One of 12 crystals that contain arsenic is wanted whose band gap is 2.091 eV within 0.070 eV. The band gap comes from HSEsol runs in VASP, one crystal per run. Geometries come from an earlier relaxation with PBEsol.

For all candidates, the mean atomic mass is known in advance:

| candidate | mean atomic mass (u) |
|---|---|
| TiWAs2 (Imm2) | 95.39 |
| Zn6AsP2Br3 (P2) | 64.07 |
| Na2Mn2SbAs (P4mm) | 58.76 |
| GaAlAs2 (Pmn2_1) | 61.64 |
| Mg6AsP3 (R-3m) | 31.37 |
| GaIn3Sb3As (Pmm2) | 106.80 |
| Ga2AsP (P3m1) | 61.34 |
| Al5As2P3 (Imm2) | 37.77 |
| Al3As2PO12 (C2) | 25.21 |
| Al5SbAs4 (I-4m2) | 55.64 |
| Ga6In6Sb2AsP9 (Pm) | 71.02 |
| AlGa3AsP3 (R3m) | 50.50 |

In earlier results for crystals that contain arsenic, mean atomic masses and band gaps mostly move in opposite directions: a higher mean atomic mass, a smaller band gap. The selection follows this trend. We start with GaIn3Sb3As and obtain 0.253 eV. Below the target. Next is Zn6AsP2Br3, whose mean atomic mass is lower at 64.07 u, with a result of 1.171 eV. The value falls short of the target, so the next candidate has a lower mean atomic mass. AlGa3AsP3, at 50.50 u, gives 1.866 eV. Linear estimate: mean atomic mass ≈ 46.11 u. Closest remaining candidate: Al5As2P3, at 37.77 u. Result: 2.093 eV. This crystal is the one sought, and the search ends here.